Searching crystals of space group I4/mmm for a set formation energy

The task was to find, among 8 crystals of space group I4/mmm, one whose formation energy was -0.5458 eV/atom within 0.0400 eV/atom. Candidates were calculated one at a time with PW91 in VASP.

Values of volume per atom for all candidates were already available from earlier calculations:

| candidate | volume per atom (Å³) |
|---|---|
| ZrAl8Co4 | 13.9 |
| CoNi2Ge6 | 15.7 |
| CoNi2Si6 | 13.2 |
| Ta2W | 17.5 |
| CoNi2Sn6 | 20.6 |
| Hf3Ti2N5 | 11.0 |
| SiGe2 | 19.0 |
| LaRu2P2 | 17.9 |

Earlier results for crystals of space group I4/mmm showed that those with a larger volume per atom mostly had a higher formation energy, and this guided the choice.

First, Hf3Ti2N5 was calculated and gave -1.7735 eV/atom. This was too low, so the next candidate had a larger volume per atom: Ta2W, at 17.5 Å³. It gave -0.0737 eV/atom. Following a straight line through the last two points to a volume per atom of about 15.7 Å³, we chose CoNi2Ge6 (15.7 Å³). The result was -0.1687 eV/atom. The result was above the target, so ZrAl8Co4 came next, at a smaller volume per atom of 13.9 Å³. It gave -0.5371 eV/atom. This was the crystal the search had been looking for, found after four runs.